How to find the pressure that gives YRu2Si2 (I4/mmm) a wanted volume per atom

Using PET-OMat-S in UPET 0.3.1, we calculate the volume per atom of YRu2Si2 (I4/mmm) at several settings of the pressure, looking for the one that gives 16.28 Å³ within 0.05 Å³. Runs are available at 0, 4, 8 and 12 GPa and at no other settings.

Our starting point is 0 GPa, which gives 16.72 Å³.

A value that is too high can be corrected with some basic physics: pressure lowers the volume per atom. So we move to 4 GPa. This gives 16.31 Å³. This result is close enough to the target, so the search stops after two runs.